The target was a volume per atom of 27.973 Å³, within 0.100 Å³, for SiGe3Sn4 (P3m1), to be reached by choosing the biaxial strain in the (0001) plane. The calculations were done with GFN1-xTB in tblite 0.8.0. Only -1.5, 0, +1.5 and +3 % were available as settings for the runs.

A first run was made at 0 %, giving 28.268 Å³. The last value was too high. The next setting, -1.5 %, was taken from the side indicated by the fact that stretching a crystal usually gives it more volume, and the run gave 27.783 Å³. The search ended without a match. Settings -1.5 % and 0 % are neighbours, and their results bracketed 27.973 Å³, yet both fell outside the tolerance. -1.5 % came closest at 27.783 Å³, and linear interpolation placed the target near -0.9 %.